Objective: find the biaxial strain in its plane at which the minimum direct gap of Sb2TeSe2 (single layer) reaches 1.421 eV within 0.004 eV. Each run is a GLLB-SC calculation in GPAW 26.7.0. The crystal structures were relaxed beforehand with LDA. Runs are available only at the following settings: -1.6, -0.8, 0, +0.8 and +1.6 %.

The first run is made at 0 % and gives 1.498 eV.
The value is too high, and the direction of change is not yet known. A second run at +0.8 % gives 1.458 eV.
From a linear estimate the target lies at about +1.54 %. At +1.6 %, the nearest available setting, the value is 1.421 eV.
The result agrees with the target of 1.421 eV within the tolerance. The search is complete after three runs.

Summary of all runs, in the order carried out:

| strain (%) | minimum direct gap (eV) |
|---|---|
| 0 | 1.498 |
| 0.8 | 1.458 |
| 1.6 | 1.421 |